On the ionisation energy of films with (100) faces that contain tellurium and the search for a target value

Among 8 films with (100) faces that contain tellurium, we seek one with an ionisation energy of 5.20 eV within 0.02 eV. The ionisation energy is calculated for one candidate at a time with PBE in Quantum ESPRESSO.

Earlier calculations provide the band gap for every candidate, as summarised in the following table.

```
candidate        crystal structure    film  band gap (eV)
InTe(100)                   I4/mcm   4.3 Å           0.61
Zn5TeS4(100)                 I-4m2   4.0 Å           1.75
MgZn4Te4Se(100)               Imm2   4.4 Å           1.89
Zn3Te2S(100)                 I-4m2   6.3 Å           1.38
B2Te5(100)                    I4/m  16.0 Å           0.61
ZnCd2Te3(100)                I-4m2   6.8 Å           1.48
Cd4HgTe5(100)                 Imm2   4.7 Å           1.74
Na2Ag2TeO(100)                Cmm2  16.3 Å           1.57
```

As earlier results for films with (100) faces that contain tellurium show, candidates whose band gap is larger usually have an ionisation energy that is higher as well. The search is steered by this trend.

1. The first candidate is InTe(100), with a calculated ionisation energy of 4.95 eV.
2. The result being too low, the search proceeds to Zn3Te2S(100), whose band gap of 1.38 eV is larger. It returns 5.21 eV.

This identifies the crystal sought, and no further candidates need to be examined.